A density of 4.1 g/cm³ is wanted, within 0.2 g/cm³. The candidates are 11 crystals of three elements. Each is calculated in turn, with PBEsol in GPAW.

The mean atomic mass of each candidate is available beforehand. It is shown here.

```
candidate	structure	mean atomic mass (u)
InWAs3	R-3c	104.7
MgAs2O6	P-42_1m	30.0
In2FeO4	spinel	49.9
AlSbO4	P3_221	35.5
MgGeAs2	Pna2_1	61.7
AlInAu	half-Heusler	112.9
CaCuS2	P4/mmm	41.9
Li6ZnCl8	Fm-3m	26.0
Cs3LiGe4	Pnma	87.0
TiNb2N3	P4/mmm	45.9
BaTeS2	P-42_1m	82.3
```

Earlier results are available for crystals of three elements. They show that those with a higher mean atomic mass mostly have a higher density, and the candidates are chosen accordingly. For BaTeS2, taken first, a density of 5.3 g/cm³ is found. The value is too high. The next candidate, MgGeAs2, has a lower mean atomic mass (61.7 u). For it, 4.1 g/cm³ is obtained. This is the crystal that was looked for, and the search ends.